There are 10 candidates, all crystals that contain silicon. The goal is a minimum direct gap of 0.8 eV, with a tolerance of 0.1 eV. Calculations use WC in ABINIT 10.8.3, one crystal at a time. Before these calculations, each structure was relaxed with PBE.

Each candidate's mean atomic mass is listed below. No calculation is needed for it.

| candidate | structure | mean atomic mass (u) |
|---|---|---|
| Si3Ge | C2/m | 39.2 |
| TiSi2O6 | C2 | 22.2 |
| SiGeO4 | Cmmm | 27.5 |
| Si2GeO6 | C2 | 25.0 |
| HfSiO4 | P-4m2 | 45.1 |
| Si4SnC5 | P3m1 | 29.1 |
| TiSiO4 | Cmmm | 23.3 |
| TiSi3O8 | C2 | 21.7 |
| Si9SnC2 | P3 | 33.0 |
| Si3GeO8 | C2 | 23.7 |

Among crystals that contain silicon, a higher mean atomic mass mostly goes with a smaller minimum direct gap. Earlier results show this. The choice of candidate follows it.

The opening candidate, TiSi3O8, yields 4.4 eV.

The value lies above the target. A candidate with a higher mean atomic mass is needed. Si3Ge, at 39.2 u, gives 0.8 eV.

This crystal meets the target of 0.8 eV. The search stops.